### A crystal with the wanted formation energy among crystals that contain germanium

Here is how I searched 15 crystals that contain germanium for a formation energy of -2.96 eV/atom, within 0.10 eV/atom. The runs used MACE-MPA-0 in MACE, one candidate at a time. From earlier calculations, the candidates have the following mean nearest-neighbour distances.

```json
[
  {"candidate": "CrGa4Fe2WGe4", "structure": "I-42m", "mean nearest-neighbour distance (Å)": 2.48},
  {"candidate": "ZrHf2GeO8", "structure": "Cmmm", "mean nearest-neighbour distance (Å)": 2.01},
  {"candidate": "Si2GeSnTe8", "structure": "P3", "mean nearest-neighbour distance (Å)": 2.58},
  {"candidate": "AlNi12SiGe2", "structure": "I4/mmm", "mean nearest-neighbour distance (Å)": 2.49},
  {"candidate": "HfGe2SnO8", "structure": "Cm", "mean nearest-neighbour distance (Å)": 1.94},
  {"candidate": "SiGe7", "structure": "C2/m", "mean nearest-neighbour distance (Å)": 2.43},
  {"candidate": "Hf2SiGeO8", "structure": "Cmmm", "mean nearest-neighbour distance (Å)": 1.88},
  {"candidate": "Si2Ge5Sn2Pb", "structure": "C2", "mean nearest-neighbour distance (Å)": 2.50},
  {"candidate": "SiGe", "structure": "Amm2", "mean nearest-neighbour distance (Å)": 2.40},
  {"candidate": "ZnGeN2", "structure": "P2_1/c", "mean nearest-neighbour distance (Å)": 1.91},
  {"candidate": "Ge2Bi2Te4Se", "structure": "Cm", "mean nearest-neighbour distance (Å)": 2.84},
  {"candidate": "SiGePb", "structure": "Cm", "mean nearest-neighbour distance (Å)": 2.51},
  {"candidate": "ZnCoRuGe", "structure": "F-43m", "mean nearest-neighbour distance (Å)": 2.56},
  {"candidate": "Zr3GeO8", "structure": "P-4m2", "mean nearest-neighbour distance (Å)": 2.03},
  {"candidate": "GaCo3Ge2", "structure": "P6/mmm", "mean nearest-neighbour distance (Å)": 2.42}
]
```

Among crystals that contain germanium, a larger mean nearest-neighbour distance mostly goes with a higher formation energy. That guides the choice here.

First up was ZnCoRuGe. The result was -0.15 eV/atom. Too high. Next was ZnGeN2, with a smaller mean nearest-neighbour distance of 1.91 Å. The result was -0.19 eV/atom. The value was too high, so the next candidate needed a smaller mean nearest-neighbour distance. Hf2SiGeO8 has 1.88 Å. Its result was -2.89 eV/atom. That matches -2.96 eV/atom within the tolerance. This is the one. It took three runs.